Which of 13 crystals that contain indium has an elastic constant C11 of 288.17 GPa, within 9.00 GPa? We calculate the elastic constant C11 one candidate at a time with PBE in the unnamed code.

Earlier calculations give the following values of formation energy for the candidates:

\begin{tabular}{lr}
\hline
candidate & formation energy (eV/atom) \\
\hline
LiIn2CuS4 (I-4) & -0.724 \\
TiIn2MoO6 (P4/mmm) & -1.766 \\
LaInAu (P-62m) & -0.767 \\
Sc2Al3InN6 (P3m1) & -1.110 \\
GaIn3N4 (P-43m) & 0.018 \\
Al3InO6 (R3) & -2.563 \\
LiInAg6O4 (R-3m) & -0.341 \\
InCuSe2 (I-42d) & -0.437 \\
InAg3O2 (R-3m) & -0.204 \\
GaInS3 (R-3) & -0.510 \\
AlGaInAs3 (P3m1) & -0.335 \\
In2SbP (P3m1) & -0.115 \\
In4AuPt (R-3m) & -0.359 \\
\hline
\end{tabular}

Earlier results for crystals that contain indium show that those with a higher formation energy mostly have a lower elastic constant C11. We use this to guide the choice. The first candidate is InAg3O2, with an elastic constant C11 of 45.59 GPa. The result is below the target, which points to a crystal with a lower formation energy. For TiIn2MoO6, with a formation energy of -1.766 eV/atom, the value obtained is 286.20 GPa. The value is within the tolerance, so the search ends with this crystal after two runs.